At what biaxial strain in the plane normal to [001] does the minimum direct gap of Se (P3_121) come to 1.07 eV? A result within 0.02 eV is accepted, and each run is made with PBE in the unnamed plane-wave code. Calculations can be carried out at the following settings only: -3.27, -2.46, 0, +0.93, +3.29 and +3.4 %.

A first run is made at +0.93 %, and a value of 1.28 eV is obtained.
The value exceeds the target, but one run does not show which way to go. A further run at +3.4 % is made, and 1.42 eV is obtained.
A straight line through the last two runs reaches the target at about -2.78 %. The nearest available setting is -2.46 %, which gives 1.07 eV.
The result agrees with the target within the tolerance, so the search is stopped after three runs.